Screening of films with (110) faces for a target electron affinity

Among 13 films with (110) faces, which one reaches an electron affinity of 3.58 eV within 0.08 eV? PBEsol calculations in VASP test one candidate at a time. Earlier calculations give the band gap of each candidate:

| candidate | crystal structure | film | band gap (eV) |
|---|---|---|---|
| PbCl2(110) | fluorite | 12.2 Å | 3.185 |
| MgO(110) | – | 12 Å, Mg at the surface | 2.131 |
| VCrO4(110) | Cmcm | 4.6 Å | 0.340 |
| ScAlIn2N4(110) | – | 9 Å, Al at the surface | 0.185 |
| SrS(110) | rock salt | 12.7 Å | 2.014 |
| Sc3Al2N5(110) | I4/mmm | 6.5 Å | 0.939 |
| ReMoTe2S2(110) | Imm2 | 10.0 Å | 0.167 |
| MgSiAs2(110) | I-42d | 8.4 Å | 0.854 |
| Sc3Ga2N5(110) | I4/mmm | 4.4 Å | 0.502 |
| BSb(110) | zinc blende | 3.7 Å | 0.655 |
| SiGe3(110) | C2/m | 11.4 Å, H-capped | 0.945 |
| WSiO4(110) | I4_1md | 8.7 Å | 0.335 |
| HfTiO4(110) | C2/m | 10.9 Å | 3.239 |

The search is guided by a trend seen in earlier results for films with (110) faces: where the band gap is larger, the electron affinity is mostly smaller.

The calculation for VCrO4(110) comes first and yields 6.25 eV.

To lower the result, a crystal with a larger band gap is taken: PbCl2(110) (3.185 eV). Its result is 3.34 eV.

This is too low, so the next candidate has a smaller band gap: MgO(110), at 2.131 eV. It gives 2.54 eV.

The rule of thumb fails for MgO(110), whose result moved away from the target. The band gap does not settle the matter alone. To raise the result, a crystal with a smaller band gap is taken: SiGe3(110) (0.945 eV). Its result is 3.53 eV.

The result lies within the tolerance, so this crystal is the one sought. The search took four runs.